We are given 9 crystals of four elements. We look for one whose minimum direct gap equals 4.342 eV to within 0.200 eV. Each candidate is calculated separately with HSEsol in VASP. The geometries used here come from an earlier relaxation with PBEsol.

We already have the mean atomic mass for each crystal. It is shown in the table.

| candidate | structure | mean atomic mass (u) |
|---|---|---|
| CaLi2GeO4 | I-42m | 24 |
| TaTlCu2S4 | Ama2 | 80 |
| YGa2InO6 | P-3m1 | 44 |
| InCuW2O8 | P2 | 56 |
| Sc2SiGeO7 | Cm | 28 |
| AlIn2AsP2 | P3m1 | 66 |
| Cs4SnPbCl12 | P4/mmm | 71 |
| Hf2SiSnO8 | I-4m2 | 53 |
| Al2GaSbAs2 | P3m1 | 66 |

We can use a trend found in earlier results for crystals of four elements. In these crystals, the minimum direct gap is mostly smaller where the mean atomic mass is higher. That guides our choice.

Step 1: calculate Hf2SiSnO8. The result is 5.233 eV. This is too high. So we choose a crystal with a higher mean atomic mass: AlIn2AsP2, with 66 u. It gives 1.436 eV. A linear estimate from the last two results suggests a mean atomic mass of about 56 u. Among those left, InCuW2O8 is nearest, at 56 u. Its result is 1.537 eV. Consider the range that the search rule and the earlier results allow. The wanted mean atomic mass lies between 53 u and 56 u. We check the untried candidates against this range. None of them falls inside it. The best result remains 5.233 eV, obtained for Hf2SiSnO8.